I want to find the strain along [111] under uniaxial stress at which WO3 (ReO3 type) has a uniaxial stress of 5.284 GPa, to within 0.500 GPa. The runs use PET-MAD-S 1.6 in UPET. The calculations can be set up at -3, -1.5, +1.5 and +3 %, and at no other settings.

At -3 % the result is -5.238 GPa. So far the result is too low. It is known that more stretching needs more tensile stress. That points to +1.5 % as the next setting, and it gives 2.616 GPa. A straight line through the last two runs reaches the target at about +3.0 %. The nearest available setting is +3 %, which gives 5.407 GPa. This meets the target of 5.284 GPa within the tolerance, which ends the search.